## Which of the crystals of space group P4mm has the maximum zone-centre phonon frequency without LO shift we want

Which of 13 crystals of space group P4mm has a maximum zone-centre phonon frequency without LO shift of 258.9 cm⁻¹, within 20.0 cm⁻¹? To find out, we run PBE calculations in GPAW 26.7.0, one candidate per run. Already known for each candidate is its mean atomic mass, shown below.

```
candidate  mean atomic mass (u)
Na2Tl2PBr                  94.3
MgHfO3                     50.2
CsY2AsC                    79.5
CsTlICl                   124.9
BaCa2AsP                   64.7
BaCd2AsP                   93.6
MgTiO3                     24.0
BaTiO3                     46.6
La2SbClF2                  78.8
Hf2Si2SeS                  87.4
NaBiBr2F2                  71.6
FeCoSiGe                   53.9
TiSnPb2O6                  67.7
```

Going by earlier results for crystals of space group P4mm, those whose mean atomic mass is higher mostly have a maximum zone-centre phonon frequency without LO shift that is lower. That steers the next pick.

First up is CsTlICl, at 112.6 cm⁻¹.

The result lies below the target. The next candidate therefore has a lower mean atomic mass, namely Na2Tl2PBr at 94.3 u, and gives 236.1 cm⁻¹.

If the change between the last two results were linear, the target would sit at a mean atomic mass of about 88.7 u. Among those left, Hf2Si2SeS is closest at 87.4 u. It gives 342.7 cm⁻¹.

Taking a straight line through the last two results, the target lands at a mean atomic mass near 92.8 u, so we try BaCd2AsP, at 93.6 u, and get 266.9 cm⁻¹.

That matches 258.9 cm⁻¹, so the search ends here after four runs.